The target is a minimum direct gap of 0.966 eV for Ca2In2O5 (Ima2), within 0.007 eV. The corresponding biaxial strain in the (001) plane is located by a sequence of PBE calculations in the unnamed plane-wave code. Only the settings -1, -0.5, 0, +0.5 and +1 % are accessible to the calculations.

A first calculation at 0 % gives 1.020 eV. The first result lies above the target, but the direction in which to proceed cannot be inferred from one run. At -0.5 %, the value is 1.053 eV.

A linear estimate from the last two runs gives about +0.82 %. Since +1 % is the nearest available setting, it is used next, yielding 0.948 eV. Since the results at 0 % and +1 % bracket the target, an intermediate setting, +0.5 %, is chosen next. The value there is 0.985 eV. The available settings do not include one that reaches 0.966 eV within the tolerance. The results for the neighbouring settings +0.5 % and +1 % lie on either side of it, with +1 % the closer at 0.948 eV. Linear interpolation between these results gives about +0.76 %.

A complete record of the runs described above, in the order in which they were made, is given in the following table.

| strain (%) | minimum direct gap (eV) |
|---|---|
| 0 | 1.020 |
| -0.5 | 1.053 |
| 1 | 0.948 |
| 0.5 | 0.985 |